Problem: which of 11 crystals that contain tellurium has a maximum zone-centre phonon frequency without LO shift of 341.51 cm⁻¹, to within 6.00 cm⁻¹? We calculate the maximum zone-centre phonon frequency without LO shift with Stillinger-Weber in LAMMPS, one candidate at a time.

The mean atomic mass is already known for every candidate and is listed below.

```
candidate	mean atomic mass (u)
CdHg4Te5 (R3m)	155.3
Hg5TeSe4 (Imm2)	144.6
Cd3TeSeS (P3m1)	96.0
Cd2Hg2Te3Se (P3m1)	136.0
Zn2Cd2Te2SeS (P3m1)	90.2
Zn2CdHgTe4 (Cm)	119.3
Hg4Te2SeS (Pmm2)	146.1
Cd3Hg2Te5 (R3m)	137.6
Hg3TeSeS (P3m1)	140.1
HgZnTe2 (P3m1)	130.3
Cd2Hg3Te2Se3 (R3m)	131.9
```

Previous results for crystals that contain tellurium indicate that the maximum zone-centre phonon frequency without LO shift is mostly lower when the mean atomic mass is higher. That helps us choose among the candidates.

We start with Cd2Hg2Te3Se and obtain 203.79 cm⁻¹.

As the value falls short of the target, the next candidate is chosen with a lower mean atomic mass. This is Cd3TeSeS (96.0 u), which yields 350.66 cm⁻¹.

The value exceeds the target, so Zn2CdHgTe4, with a higher mean atomic mass of 119.3 u, comes next and gives 265.57 cm⁻¹.

So the search finds nothing. Taken together, the results and the search rule say the mean atomic mass of the wanted crystal should lie between 96.0 u and 119.3 u. When we check the candidates still left, none lies in that range. For the record, the best result was 350.66 cm⁻¹, for Cd3TeSeS.